The task is to find which of 10 crystals of three elements has an effective hole mass of 3.24 mₑ, to within 0.07 mₑ. The effective hole mass is calculated for one candidate at a time with PBEsol in Quantum ESPRESSO 7.5.

The table below lists the minimum direct gap of every candidate, as obtained in earlier calculations.

```
candidate  structure  minimum direct gap (eV)
Ba3Se2S         Immm                    2.032
KHgTe           C2/m                    0.534
SrCa2Te3       P-3m1                    2.351
Cd5Se4S          R3m                    0.467
AlGa3O6           R3                    3.509
In2Ge2O7       Fd-3m                    1.421
Si2GeC3       P6_3mc                    3.146
Ga5As4P           Cm                    0.670
SrMgF4          R-3m                    6.307
Na2TeBr6       Fm-3m                    2.048
```

The selection draws on earlier results for crystals of three elements, in which a larger minimum direct gap has mostly been accompanied by a larger effective hole mass.

We began with Si2GeC3, which gives 0.59 mₑ. Next comes SrMgF4, chosen for its larger minimum direct gap of 6.307 eV because the last result was too low, and it yields 3.26 mₑ. The target is met by SrMgF4, at 3.26 mₑ. The search took two runs.